For KNiF3 (cubic perovskite), the biaxial strain in the (001) plane giving a volume per atom of 12.97 Å³ within 0.02 Å³ is located with PBEsol+U calculations in SIESTA. Only -0.75, 0, +0.75 and +1.5 % are supported as settings for new runs.

The first run, at 0 %, gives 12.83 Å³. It is known that stretching a crystal usually gives it more volume. With the current value too low, +0.75 % was therefore chosen next, and 12.96 Å³ was obtained. This result lies within the tolerance of the target value, so no further runs were made.